Finding the strain along [100] under uniaxial stress that gives PdPtSi2 (Pmn2_1) a chosen volume per atom

At which strain along [100] under uniaxial stress does the volume per atom of PdPtSi2 (Pmn2_1) come to 14.573 Å³, within 0.007 Å³? Calculations with PET-OMAD-S in UPET answer this. Runs are available only at the following settings: -4.5, -3, -1.5 and 0 %.

At 0 %, the starting point, the result is 14.705 Å³.

At this point the value is too high. We know that stretching a crystal usually gives it more volume. Following that, the next choice is -3 %, and the result is 14.620 Å³.

Drawing a straight line through the last two results puts the target near -4.7 %. The closest setting on offer is -4.5 %, and it gives 14.571 Å³.

This is close enough to 14.573 Å³, so no further runs are needed.

Each run described above appears in the table below, in the order in which it was carried out.

```
strain (%)  volume per atom (Å³)
0                         14.705
-3                        14.620
-4.5                      14.571
```